At which biaxial strain in the (0001) plane does the volume per atom of GaCuS2 (R-3m) reach 15.354 Å³, within 0.060 Å³? I answer this question with r2SCAN calculations in VASP. The settings at which I am able to carry out runs are -3, -1.5, 0, +1.5 and +3 %.

I begin at 0 %, which gives 15.614 Å³.

My result is too high at this point. Since stretching a crystal usually gives it more volume, the next setting should be -1.5 %. It gives 15.326 Å³. The result is close enough to the target, so I end the search after two runs.